Here we search for one setting. What biaxial strain in the (010) plane brings the density of Zn2CdHgS4 (Cm) to 5.55 g/cm³? We accept any result within 0.01 g/cm³. The runs use LAMMPS with Stillinger-Weber. Keep in mind that we cannot pick any setting we like. Runs exist for -3.6, -2.4, -1.2 and 0 % and nothing else.

The first run is at 0 %. It gives 5.34 g/cm³.

So far the value is too low. Since stretching a crystal usually lowers its density, the search moves to -2.4 %. That run gives 5.48 g/cm³.

Fit a straight line to the last two points. The target falls at roughly -3.6 %. So we run at -3.6 %, the nearest setting. We get 5.55 g/cm³.

The result lies within the tolerance. The search is over after three runs.